A target electron affinity among films that contain magnesium

Among 12 films that contain magnesium, we look for one with an electron affinity of 3.49 eV, to within 0.10 eV. Candidates are calculated one after another with LDA in VASP. The structures used here are those relaxed with r2SCAN. The following table lists the band gap of each candidate, known from earlier calculations.

| candidate | crystal structure | film | band gap (eV) |
|---|---|---|---|
| MgBi2O6(100) | P4_2/mnm | 9.7 Å | 0.567 |
| MgZn2N2(11-20) | P-3m1 | 9.9 Å | 0.452 |
| MgBe2As2(11-20) | P-3m1 | 15.1 Å | 0.576 |
| MgGa2SiN4(100) | I-42m | 11.4 Å | 0.198 |
| MgSb2O6(100) | P4_2/mnm | 4.7 Å | 1.777 |
| Ba2MgSO6(110) | Fm-3m | 11.0 Å | 1.165 |
| MgCdTe2(11-20) | P3m1 | 6.9 Å | 2.032 |
| Mg4Se3S(11-20) | P-6m2 | 8.9 Å | 2.118 |
| MgZn2Te3(100) | Imm2 | 6.5 Å | 1.773 |
| MgHgTe2(11-20) | R3m | 4.6 Å | 1.851 |
| MgZnTe2(11-20) | R3m | 6.6 Å | 1.879 |
| MgZnO2(110) | P4/mmm | 8.5 Å | 1.276 |

Among films that contain magnesium, a larger band gap has mostly gone with a smaller electron affinity in earlier results. The search uses this as a guide.

The search begins with Ba2MgSO6(110), which gives 4.09 eV. The last result is too high, so the next candidate has a larger band gap: MgZn2Te3(100), with 1.773 eV. It gives 3.79 eV. Too high. Next is a crystal with a larger band gap, namely MgZnTe2(11-20) (1.879 eV), which gives 3.77 eV. The value is above the target. The next candidate, MgCdTe2(11-20), has a larger band gap of 2.032 eV and yields 3.80 eV. The result for MgCdTe2(11-20) moved away from the target, against the rule of thumb. The band gap is therefore not all that counts. The search continues. To lower the result, Mg4Se3S(11-20) is taken next, with a larger band gap of 2.118 eV. It gives 3.54 eV. The result is within the tolerance, so this is the crystal that was looked for.